The aim is to find which of 13 crystals of space group Pm has a density of 7.67 g/cm³, to within 0.20 g/cm³. The density is calculated for one candidate at a time with PBE+D3(BJ) in VASP. For each candidate, the mean atomic mass is known in advance:

\begin{tabular}{lr}
\hline
candidate & mean atomic mass (u) \\
\hline
ZrHfMo2S8 & 60 \\
Nb2Pt2Se7S & 97 \\
Hf2Te2SeS & 121 \\
SbAsF6 & 39 \\
ZrHfSe3O3 & 69 \\
VMo3Se2S6 & 57 \\
AlB7P2N6 & 16 \\
Bi2Sb2Te2Se3S & 119 \\
WMoTeSe2S & 100 \\
Bi2Sb2TeSe5 & 118 \\
Cd3HgSe4 & 107 \\
ZrTeSe & 99 \\
W3MoTe2SeS5 & 95 \\
\hline
\end{tabular}

Earlier results for crystals of space group Pm show that those with a higher mean atomic mass mostly have a higher density, which guides the choice of candidate.

Cd3HgSe4 is tried first and gives 6.13 g/cm³. As the result is too low, the search moves to a higher mean atomic mass, choosing Hf2Te2SeS (121 u). This gives 7.74 g/cm³. The search is complete after two runs, as this is the crystal sought.